For MoSeS (R3m), the minimum direct gap depends on biaxial strain in the (0001) plane. The aim is a value of 1.531 eV, within 0.020 eV. The calculations are done with r2SCAN+D3(BJ) in VASP. The settings at which a calculation may be performed are restricted to -1.5, -0.75, 0, +0.75 and +1.5 %.

At +0.75 %, the first run yields 1.600 eV.
The value is too high. With one run, the direction is open. A second run at 0 % yields 1.682 eV.
The last two runs give a straight line. That line hits the target at roughly +1.38 %. So the next run is at +1.5 %. It yields 1.523 eV.
The value is close enough to the target. No further runs are needed.